## The biaxial strain in the (001) plane at which TaC (rock salt) reaches the target density

This search looks for the biaxial strain in the (001) plane at which the density of TaC (rock salt) equals 14.8 g/cm³, with a tolerance of 0.1 g/cm³. The calculations are done with r2SCAN in VASP. The accessible settings are limited to -1.6, -0.8, 0, +0.8 and +1.6 %.

The search begins at 0 %, which gives 14.4 g/cm³. The current result is too low, and stretching a crystal usually lowers its density. This points to −1.6 % as the next setting. The run there gives 14.8 g/cm³. This is within the tolerance, and the search ends.